At which biaxial strain in the (100) plane does BaCl2 (Pnma) attain a mean nearest-neighbour distance of 3.050 Å, within a tolerance of 0.002 Å? Calculations with PBEsol in VASP are used to answer this. Calculations are available only at the following settings: -2.25, -1.5, -0.75 and 0 %.

The first run, at 0 %, gives 3.079 Å. At this stage the result is too high. It is known that stretching a crystal usually moves its atoms apart. The search therefore moves to −1.5 %, where the calculated value is 3.051 Å. The result matches the target within the tolerance, and the workflow stops after two runs.